We search 9 crystals of space group P3_121 for a band gap of 7.1 eV within 0.2 eV, running r2SCAN in the unnamed code for one candidate after another.

Earlier calculations give the following values of mean nearest-neighbour distance for the candidates.

```
candidate  mean nearest-neighbour distance (Å)
SnO2                                    1.9454
SiO2                                    1.6121
CdTe                                    2.8691
GeO2                                    1.7424
CO2                                     1.3907
TiO2                                    1.8083
Te                                      2.8268
GaPO4                                   1.5816
GeSe2                                   2.3818
```

For crystals of space group P3_121, earlier results link a larger mean nearest-neighbour distance to a smaller band gap in most cases. This trend guides which candidate is tried next.

Starting with GeSe2, we obtain a band gap of 1.5 eV.

The value falls short. CO2, with a smaller mean nearest-neighbour distance of 1.3907 Å, is tried next and gives 7.0 eV.

The search therefore ends here, with this crystal as the one sought.